# Selecting among films that contain gallium by surface energy

Goal: a surface energy of 0.75 J/m², within 0.03 J/m², among 12 films that contain gallium. Candidates are calculated singly with SevenNet-l3i5 in SevenNet.

Previous calculations supply the mean nearest-neighbour distance for all candidates. They are collected in the following table.

| candidate | crystal structure | film | mean nearest-neighbour distance (Å) |
|---|---|---|---|
| Ga2InSb2As(11-20) | P3m1 | 4.4 Å | 2.58 |
| Ga2PN(11-20) | P3m1 | 5.3 Å | 2.01 |
| AlGaAg2O4(11-20) | P-3m1 | 6.0 Å | 1.91 |
| GaInSb2(11-20) | R3m | 8.9 Å | 2.72 |
| NaLiGa2Te4(100) | I-4 | 6.8 Å | 2.66 |
| GaCuSeS(010) | Cc | 3.8 Å | 2.26 |
| La2AlGaO6(100) | I4/m | 8.1 Å | 1.99 |
| Al2Ga3AsP4(11-20) | R3m | 3.9 Å | 2.33 |
| GaN(10-10) | wurtzite | 11.0 Å | 1.91 |
| Ga2AsP(11-20) | P3m1 | 3.9 Å | 2.34 |
| Ga2SbAs(11-20) | R3m | 8.5 Å | 2.51 |
| AlGa2InP4(010) | Cm | 7.9 Å | 2.37 |

For films that contain gallium, earlier results link mean nearest-neighbour distance and surface energy: where the mean nearest-neighbour distance is larger, the surface energy is mostly lower. This trend guides the choice.

The calculation for GaCuSeS(010), the first candidate, gives 0.29 J/m².

Below the target: the next choice is AlGaAg2O4(11-20), with a smaller mean nearest-neighbour distance of 1.91 Å, giving 0.76 J/m².

That meets the tolerance. The search ends here after two runs.